# Si4GeSnO12 (C2): adjusting pressure to reach a set density

Runs with PBEsol in VASP 6.6.1 search for the pressure that brings the density of Si4GeSnO12 (C2) to 3.74 g/cm³, within 0.03 g/cm³. At 0, 2, 4 and 8 GPa a run is possible, and at no other setting.

Run one: 0 GPa, giving 3.37 g/cm³.

Because pressure raises the density, a value that is too low calls for a move toward 2 GPa. There the result is 3.56 g/cm³.

The last two results, joined by a straight line, point to about 3.9 GPa. At 4 GPa, the closest setting, the value is 3.73 g/cm³.

That is within the tolerance of the target, so the search ends.